The density of CoNiCuPt (Pmmm) is to be brought to 13.442 g/cm³, within 0.020 g/cm³, by adjusting the biaxial strain in the (100) plane. Each run is an LDA calculation in the unnamed code. Only the settings -1.5, -0.75, 0, +0.75 and +1.5 % may be used for the runs.

The search begins at +1.5 %, which gives 13.361 g/cm³. The last value was too low, and stretching a crystal usually lowers its density. Accordingly, +0.75 % is tried next and yields 13.434 g/cm³. This falls within the tolerance of the target, so the search ends.